For MgZnO2 (P3m1), we look for the pressure that brings the volume per atom to 11.63 Å³, within 0.04 Å³. The runs are done with PET-OMat-S in UPET. Runs can only be done at 0, 2.5, 5, 7.5 and 10 GPa. Nothing in between is available.

Starting at 0 GPa, the calculation returns 12.32 Å³. We know that pressure lowers the volume per atom. With the value so far too high, the next setting to try is 5 GPa. It gives 11.85 Å³.

From a linear estimate through the last two points, the target lies near 7.3 GPa. The closest available setting, 7.5 GPa, yields 11.65 Å³. The target of 11.63 Å³ is met within the tolerance, and the search finishes after three runs.